To find the volume per atom at which FeCo (CsCl type) attains a pressure of −24.0 GPa, within 1.0 GPa, we performed a series of PBE calculations with VASP 6.6.1. Since runs are possible only at 10.494, 10.518, 10.939, 11.66 and 11.975 Å³, the answer is restricted to these values.

An initial calculation at 10.939 Å³ yields −9.7 GPa. It is known that a smaller volume means a higher pressure. As the current result was too high, this pointed to 11.66 Å³ as the next setting, and the run there gave −20.9 GPa.

From a linear estimate through the previous two runs, the target should lie at about 11.860 Å³. The closest setting that can be used is 11.975 Å³, and it gives −23.5 GPa. The result is thus within the tolerance, and the search concluded after three runs in total.